The aim is to find the strain along [0001] under uniaxial stress at which BaTiNi2Sb2 (R3m) has a density of states near the Fermi level of 0.43 states/eV per atom, within 0.01 states/eV per atom. The density of states near the Fermi level is calculated with PBEsol in VASP. The settings at which a run can be performed are -2, -1, 0, +1 and +2 %, and no intermediate values are available.

The search starts at −1 %, which gives 0.40 states/eV per atom.

Below target. To find the direction, the next run is made at 0 %, which gives 0.43 states/eV per atom. That lies within the tolerance, so no further run is needed. Total: two runs.